The task is to find the thickness of a film with (001) faces that brings the band gap of YN (rock salt) to 0.183 eV, within 0.005 eV. Each run is a calculation with PBE in FLEUR MaX-R8.1. The geometries were not relaxed with the same method. They had been relaxed with r2SCAN in advance. Calculations are available only at the following settings: 7.4, 12.3, 17.2 and 22.1 Å.

We begin at 7.4 Å. The result is 0.356 eV. The value from the first run is too high. That run used the outermost setting, so nothing lies further in that direction. We therefore turn to 12.3 Å, and obtain 0.235 eV. This moved toward the target but stopped short. A run further along, at 17.2 Å, gives 0.196 eV. Progress was made, but not enough. Moving further, to 22.1 Å, we obtain 0.184 eV. The target is reached at 22.1 Å, with 0.184 eV. In total, four runs were needed.